Using GPAW with PBEsol, the work function is calculated for candidates from 11 sheets that contain vanadium, one at a time, until one reaches 5.47 eV within 0.01 eV.

The mean nearest-neighbour distance of each candidate is known from earlier calculations and is listed below.

<table>
<tr><th>candidate</th><th>mean nearest-neighbour distance (Å)</th></tr>
<tr><td>VGeSe2S2</td><td>2.39</td></tr>
<tr><td>TiVSe2S2</td><td>2.40</td></tr>
<tr><td>V3SnS8</td><td>2.38</td></tr>
<tr><td>TiVS4</td><td>2.36</td></tr>
<tr><td>ZrHfVSe6</td><td>2.67</td></tr>
<tr><td>HfVSe2S2</td><td>2.45</td></tr>
<tr><td>Hf3VSe7S</td><td>2.56</td></tr>
<tr><td>VBr3</td><td>2.51</td></tr>
<tr><td>Zr2VWSe8</td><td>2.55</td></tr>
<tr><td>ZrVSe2S2</td><td>2.45</td></tr>
<tr><td>V2FeO6</td><td>1.91</td></tr>
</table>

Among sheets that contain vanadium, a larger mean nearest-neighbour distance has mostly gone with a smaller work function in earlier results. This trend is used to choose which candidate to try. A first calculation, for ZrVSe2S2, returns 5.50 eV. Since the result is above the target, VBr3 is chosen next for its larger mean nearest-neighbour distance of 2.51 Å. Its result is 5.48 eV. This crystal is therefore the one being looked for.